Finding a target band gap among crystals that contain lithium

I want to find which of 13 crystals that contain lithium has a band gap of 2.01 eV, within 0.09 eV. I calculate the band gap for one candidate at a time with r2SCAN in GPAW 26.7.0.

Earlier calculations give the following formation energies for the candidates:

| candidate | formation energy (eV/atom) |
|---|---|
| LiIn3 (P6_3/mmc) | −0.1851 |
| Li6ZnS4 (P6_3mc) | −1.3607 |
| SrLi2Ga (R-3m) | −0.2047 |
| LiScS2 (P3m1) | −2.0218 |
| Li7TaAs4 (C2/c) | −0.8152 |
| LiSc2Pt (Heusler) | −0.7843 |
| LiBC (P6_3/mmc) | −0.4683 |
| LiBiI4 (Imma) | −0.9716 |
| Li4Ag2BiSb (P-4m2) | −0.4430 |
| LiMgHgPd (F-43m) | −0.4487 |
| Li2MgSnSe4 (Pc) | −1.1037 |
| LiNi3Cu3Ge (Amm2) | −0.0523 |
| LiIn3As2Se2 (P-4m2) | −0.7154 |

Previous results for crystals that contain lithium link a higher formation energy with a smaller band gap in most cases, and I choose the next candidate with that in mind.

Candidate 1 is Li6ZnS4. Result: 3.50 eV.

To bring the value down I chose LiIn3As2Se2, whose formation energy of −0.7154 eV/atom is higher. Its result is 0.78 eV.

Linear estimate: formation energy about −1.0072 eV/atom. Nearest remaining: LiBiI4, −0.9716 eV/atom. Result: 2.02 eV.

This is within tolerance, so the search ends here after three runs.